# Adjusting the strain along [100] under uniaxial stress to obtain a target transverse strain for Sr3Ir2O7 (Ccce)

The question addressed here was at which strain along [100] under uniaxial stress the transverse strain of Sr3Ir2O7 (Ccce) would equal -0.338 % to within 0.070 %. It was answered with r2SCAN calculations in the unnamed code. The grid of settings comprised -2, -1, +1 and +2 % only.

At -1 %, the initial calculation yielded 0.375 %. Because a crystal that is stretched in one direction usually shrinks across it, and the result up to that point was too high, +2 % was chosen next. It gave -0.688 %. From the last two points, a linear estimate put the target at roughly +1.0 %. The closest setting, +1 %, was used next and gave -0.341 %. This agreed with the target of -0.338 % within the tolerance, and no more runs were needed after three runs.